This workflow looks for the strain along the line at right angles to a shortest lattice vector under uniaxial stress that brings the mean nearest-neighbour distance of C (single layer) to 1.423 Å, with a tolerance of 0.001 Å. The calculations use PBEsol in VASP 6.6.1. Runs are available only at the following settings: 0, +1, +2 and +4 %.

At 0 %, the first calculation gives 1.421 Å. So far the value is too low. It is known that stretching a crystal usually moves its atoms apart, and this points to +2 % as the next setting. The run there returns 1.427 Å. A linear estimate from the last two results places the target near +0.7 %. The next run is therefore at +1 %, the closest setting available, and it gives 1.424 Å. This value matches 1.423 Å within the tolerance, which ends the search.